Exercise: which of 11 crystals of space group P-6m2 that contain germanium has a mean nearest-neighbour distance of 2.7617 Å, within 0.0200 Å? The mean nearest-neighbour distance is calculated with PBEsol in Quantum ESPRESSO 7.5, one candidate at a time.

The table below lists the mean atomic mass of each candidate, known in advance.

```
candidate	mean atomic mass (u)
V6GeSn	62.12
VPt4Ge	150.65
ZrTiGe2	71.09
Ti4AlGeC2	39.39
GeC	42.32
Co4SiGe	56.07
TiCo6Si2Ge4	57.55
Ti2SiGe	49.11
MgNi4Ge	55.28
Y2MgGeS6	46.71
Ti2GeO3	36.06
```

For crystals of space group P-6m2 that contain germanium, earlier results show that those with a higher mean atomic mass mostly have a larger mean nearest-neighbour distance, so the choice follows mean atomic mass.

The search begins with MgNi4Ge, giving 2.3723 Å. This is too low, so a crystal with a higher mean atomic mass comes next: ZrTiGe2, with a mean atomic mass of 71.09 u. It gives 2.7511 Å. This is the crystal sought, found after two runs.